## Target maximum zone-centre phonon frequency without LO shift within crystals that contain tellurium

Among 12 crystals that contain tellurium, the search looks for a maximum zone-centre phonon frequency without LO shift of 149.39 cm⁻¹, within 6.00 cm⁻¹. Each candidate is calculated in turn with PW91 in SIESTA 5.4.2. Each candidate's mean atomic mass is known beforehand, as listed below.

```
candidate   structure  mean atomic mass (u)
CdHgTeS          P3m1                   118
HgCdTe2          P3m1                   142
Cd3TeSeS         P3m1                    96
Zn2TeSe          P3m1                    84
Mg2TeS          P-4m2                    52
Zn2TeS          P-4m2                    73
MgCdTeS          P3m1                    74
Cd2Hg2Te3S         Pm                   130
Mg3TeSeS         P3m1                    52
LiBiTe2          R-3m                   118
ZnTe         wurtzite                    96
KLiTe2       P6_3/mmc                    75
```

The choice is guided by earlier results for crystals that contain tellurium: where the mean atomic mass is higher, the maximum zone-centre phonon frequency without LO shift is mostly lower.

The first candidate is Zn2TeSe. Its maximum zone-centre phonon frequency without LO shift comes out at 210.87 cm⁻¹. Above the target. A higher mean atomic mass is tried with CdHgTeS (118 u), which gives 248.77 cm⁻¹. The rule of thumb fails for CdHgTeS, whose result moved off target. Since mean atomic mass is not all that counts, more candidates follow. A higher mean atomic mass is sought next because the value is too high, and HgCdTe2, with a mean atomic mass of 142 u, gives 145.21 cm⁻¹. The match to 149.39 cm⁻¹ identifies this crystal as the one sought. Three runs were made in all.